# Share of In replaced by Zn and the lattice parameter b of In5As4P (Cm)

For In5As4P (Cm), the question is which share of In replaced by Zn gives a lattice parameter b of 4.2948 Å within 0.0050 Å. Each run is an r2SCAN calculation in VASP. The answer is limited to the computed settings, which are 0, 6.67, 10 and 20 %.

First run: 10 %, giving 4.2416 Å. The value lies below the target, and a probe at 6.67 % follows to find the direction. It returns 4.2684 Å. Continuing in the same direction, the run at 0 % gives 4.2936 Å. The result meets the target of 4.2948 Å within the tolerance. The search is complete.